Which pressure gives AlIn5P6 (P-4m2) the wanted density

PBEsol calculations in VASP are used to find the pressure that gives AlIn5P6 (P-4m2) a density of 4.625 g/cm³. A result within 0.020 g/cm³ counts as a match. Calculations can be run at 0, 1.5, 3 and 6 GPa and at no other settings.

The first calculation is done at 0 GPa. It gives 4.447 g/cm³.

The last result was too low. The choice of the next setting follows from the fact that pressure raises the density. That setting is 3 GPa. It yields 4.626 g/cm³.

This is within the tolerance of the target. The search ends.

The setting for exactly 4.625 g/cm³ is about 2.98 GPa, by interpolation between runs.